Pressure required for a target volume per atom in BeSe (NiAs type)

Search over pressure for BeSe (NiAs type). Goal: volume per atom 14.609 Å³ ± 0.050 Å³. Each run uses GFN1-xTB in tblite. The available settings are limited to 0, 2, 4, 6 and 8 GPa.

At 0 GPa the result is 15.138 Å³.

The last result was too high. Given that pressure lowers the volume per atom, 4 GPa is chosen next. It yields 14.582 Å³. This is within tolerance. The search ends.